Which of 10 crystals that contain zinc has a transverse speed of sound of 2.13 km/s, within 0.05 km/s? Candidates are calculated one by one with SevenNet-0+D3(BJ) in SevenNet 0.13.0.

Earlier calculations supply mean nearest-neighbour distance for all candidates, listed below.

| candidate | structure | mean nearest-neighbour distance (Å) |
|---|---|---|
| SrZnNF | P4/nmm | 2.28 |
| Sr2ZnBiP | P2_1/m | 2.63 |
| MgZnCd2Se4 | P3m1 | 2.55 |
| Zn5SeS4 | Imm2 | 2.34 |
| ZnCd2HgTe4 | Cm | 2.73 |
| ZnBe2Cd3O6 | P1 | 1.83 |
| MgZnCd2S4 | P3m1 | 2.42 |
| MgZnCd2O4 | P3m1 | 2.04 |
| ZnCdTe2 | Cm | 2.69 |
| MgZnSiO4 | Cm | 1.74 |

For crystals that contain zinc, a larger mean nearest-neighbour distance has mostly gone with a lower transverse speed of sound in earlier results. That trend steers the selection.

The first crystal calculated is MgZnSiO4, with a transverse speed of sound of 2.93 km/s. This is too high, so a crystal with a larger mean nearest-neighbour distance comes next: SrZnNF, whose mean nearest-neighbour distance is 2.28 Å. It gives 2.31 km/s. Straight-line estimate for mean nearest-neighbour distance: 2.44 Å. Of the remaining crystals, MgZnCd2S4 (2.42 Å) comes closest. Result 2.14 km/s. Target met. This crystal ends the search after three runs.